For TiAl3 (Cu3Au type), we need the share of Ti replaced by Nb at which its lattice parameter a comes to 3.944 Å within 0.001 Å. We find it with OFR2 runs in VASP. Runs can only be done at 0, 25, 50, 75 and 100 %.

A first run at 75 % returns 3.956 Å. The value is above the target. With only one point, the direction is unclear, so we try 50 % and get 3.952 Å. Still short of the target, though in the right direction, we continue to 25 % and get 3.948 Å. The step went the right way but not far enough, so we go on to 0 %. It gives 3.943 Å. The target of 3.944 Å is thus met within the tolerance after four runs. By interpolation, the setting for exactly 3.944 Å is about 5.0 %.